For GaAlN2 (P3m1), the thickness of a film with (11-20) faces is sought at which the mean nearest-neighbour distance comes to 1.8568 Å (within 0.0010 Å). The runs use PET-OMAD-S+D3(BJ) in UPET. Only the settings 4.8, 6.3, 7.9 and 9.5 Å are available for runs.

A first run at 9.5 Å yields 1.8601 Å.

The value from the first run, taken at an end of the range, is too high. This leaves the settings on one side only, and 7.9 Å comes next, giving 1.8565 Å. The result is close enough to 1.8568 Å, and the search is complete after two runs.